### Candidates for a given longitudinal speed of sound among crystals that contain phosphorus

Among 14 crystals that contain phosphorus, a crystal with a longitudinal speed of sound of 5.517 km/s, within 0.200 km/s, is sought. Candidates are calculated one after the other with PET-MAD-S 1.6 in UPET.

For each candidate, the volume per atom has been determined in earlier calculations. These values are collected in the table below.

```
candidate,structure,volume per atom (Å³)
Al4InSb2P3,Cm,24.9
In6AsP5,C222,26.2
Al6PN5,P3m1,11.7
Ga3SbPN,P3m1,19.6
Al7GaP8,Pm,20.6
AlGa3P2N2,P3m1,15.6
AlGaIn2P4,Cm,22.9
Al2GaIn2P5,R3m,22.5
Al3In3Sb2AsP3,Aem2,25.9
Ga3In2Sb4P,R3m,29.6
Sr2AuP,Heusler,26.4
Ga2In4As3P3,Cm,25.1
Al5In3P8,P3m1,22.4
Al6P5N,P31m,18.5
```

In choosing candidates, use is made of earlier results for crystals that contain phosphorus, in which a lower longitudinal speed of sound was mostly found where the volume per atom was larger.

1. A first calculation was made for In6AsP5, giving 4.562 km/s.
2. Since the result was too low, AlGaIn2P4 was chosen next for its smaller volume per atom of 22.9 Å³. A value of 5.485 km/s was obtained.

This crystal is therefore taken to be the one sought, and the search is concluded after two runs.